Screening crystals that contain potassium for a target volume per atom

To find which of 14 crystals that contain potassium came to a volume per atom of 38.7 Å³, within 0.8 Å³, candidates were calculated singly in MACE 0.3.16 with MACE-MPA-0. The candidates are listed below with their known mean atomic mass.

| candidate | structure | mean atomic mass (u) |
|---|---|---|
| K2PdC2 | P-3m1 | 41.73 |
| K2La2Ti3O10 | I4/mmm | 38.80 |
| KLaMoO4 | I4mm | 48.28 |
| K2ZrAl2O6 | R-3m | 29.03 |
| K4CrPtF12 | R-3m | 35.08 |
| KAuO2 | Cmcm | 67.02 |
| KNaTa2O6 | Amm2 | 52.00 |
| K2SnTe3 | Cmce | 96.62 |
| KAlH4 | I-4m2 | 11.69 |
| KH2N | I-4 | 13.78 |
| K2ReBr3Cl3 | R3m | 67.83 |
| KAl9Co2 | P6/mmm | 33.32 |
| K2SnBiAsS6 | P3 | 61.20 |
| RbKAu2 | Heusler | 129.63 |

The choice of candidates followed earlier results for crystals that contain potassium, in which a higher mean atomic mass mostly came with a larger volume per atom. The calculation for KNaTa2O6, the starting candidate, gave 12.9 Å³. To raise the value, K2SnTe3 was calculated next, its mean atomic mass being 96.62 u and thus higher. The result was 39.0 Å³. This crystal matched the target of 38.7 Å³, and the search was ended after two runs.